Among 9 films that contain sodium, which one reaches a surface energy of 0.19 J/m² within 0.04 J/m²? The surface energy is calculated for a single candidate at a time, using CHGNet 0.3.0 in the chgnet package.

Earlier calculations provide the mean nearest-neighbour distance of every candidate. We collect them in the following table.

\begin{tabular}{lrrr}
\hline
candidate & crystal structure & film & mean nearest-neighbour distance (Å) \\
\hline
K2NaAlAs2(010) & Ibam & 15.1 Å & 2.89 \\
NaSbO3(11-20) & R-3 & 5.3 Å & 2.01 \\
NaSn2As2(11-20) & R-3m & 4.1 Å & 2.70 \\
NaSi2N3(110) & Cmc2\_1 & 9.5 Å & 1.82 \\
NaAlO2(11-20) & R-3m & 7.2 Å & 1.98 \\
NaVO3(001) & C2/c & 11.2 Å & 1.84 \\
NaMoF6(001) & Fm-3m & 12.5 Å & 1.96 \\
NaTaO3(100) & Cmcm & 3.6 Å & 1.98 \\
NaC(110) & I4\_1/acd & 7.1 Å & 1.89 \\
\hline
\end{tabular}

Among films that contain sodium, a larger mean nearest-neighbour distance has mostly gone together with a lower surface energy in earlier results. This helps us decide which candidate to try.

NaSbO3(11-20) goes first, with a surface energy of 0.75 J/m².

Too high, so we move to a larger mean nearest-neighbour distance and try NaSn2As2(11-20) (2.70 Å). Its result is 0.25 J/m².

Drawing a straight line through the last two points, we expect the target at a mean nearest-neighbour distance of roughly 2.78 Å. K2NaAlAs2(010), with 2.89 Å, is nearest among those left. Its result is -0.02 J/m².

After three runs, the search stops without finding the crystal. The rule behind the search places its mean nearest-neighbour distance between 2.70 Å and 2.89 Å, and no candidate left untried has a value there. The nearest we came was NaSn2As2(11-20), with 0.25 J/m².